### Crystals that contain zinc: search for a prescribed density

This section describes a search among 11 crystals that contain zinc for one whose density equals 4.374 g/cm³, within 0.100 g/cm³. Each candidate is calculated individually with rigid-ion Morse in LAMMPS 22 Jul 2025. The table below gives the known mean atomic mass of every candidate.

```
candidate,structure,mean atomic mass (u)
Zn2GeSnO6,C2/m,41.81
CaZn3O4,Pm-3m,37.53
Mg6ZnO7,R-3m,23.09
Ba2ZnGe2O7,P-42_1m,49.77
Mg5ZnSi2O10,C2/m,22.39
ZnO,P6_3mc,40.69
ZnSnO3,Cm,46.42
Zn2GeO4,I-42d,38.20
Mg2Zn2SiSnO8,Imm2,32.44
Li2ZnO2,P-3m1,22.25
MgZn3O4,Pm-3m,35.56
```

Among crystals that contain zinc, a higher mean atomic mass has mostly been found together with a higher density in earlier results, and the search is directed accordingly. The search begins with MgZn3O4. Its density is calculated to be 6.438 g/cm³. The target has been exceeded, which calls for a lower mean atomic mass. The next candidate is Li2ZnO2, with 22.25 u, and the result is 4.331 g/cm³. The value agrees with the target of 4.374 g/cm³ within the tolerance, so this crystal is the one being looked for.